We have 11 crystals that contain zinc and want the one whose maximum zone-centre phonon frequency without LO shift is 166 cm⁻¹, give or take 20 cm⁻¹. Using PBEsol in VASP, we compute the maximum zone-centre phonon frequency without LO shift candidate by candidate. For reference, these are the mean nearest-neighbour distances of the candidates from earlier calculations.

| candidate | structure | mean nearest-neighbour distance (Å) |
|---|---|---|
| BaZnC2O6 | R-3m | 1.5323 |
| ZrZn2Al | P4/mmm | 2.8314 |
| Mg3Zn2CdS6 | P3m1 | 2.3894 |
| Zn2GaCuS4 | I-42m | 2.2892 |
| ZnNiTe2 | P-3m1 | 2.6566 |
| ZnCo2Sn | P4/mmm | 2.5495 |
| ScZnAlC2 | P-4m2 | 2.2006 |
| CaZn3SeS3 | P3m1 | 2.3695 |
| Mg4ZnO5 | Immm | 2.1026 |
| Zn2Cd2Te3Se | C2 | 2.5749 |
| ErZn | CsCl type | 3.0365 |

We can use a trend from earlier results. For crystals that contain zinc, the maximum zone-centre phonon frequency without LO shift is mostly lower where the mean nearest-neighbour distance is larger.

Our first calculation, for Zn2GaCuS4, gives 350 cm⁻¹.

Too high, so we move to a larger mean nearest-neighbour distance and try ZnCo2Sn (2.5495 Å), which gives 227 cm⁻¹.

The last two results, joined by a straight line, suggest a mean nearest-neighbour distance of about 2.6786 Å. Nearest among the rest is ZnNiTe2 with 2.6566 Å, and it comes out at 180 cm⁻¹.

This is the crystal we were looking for, found after three runs.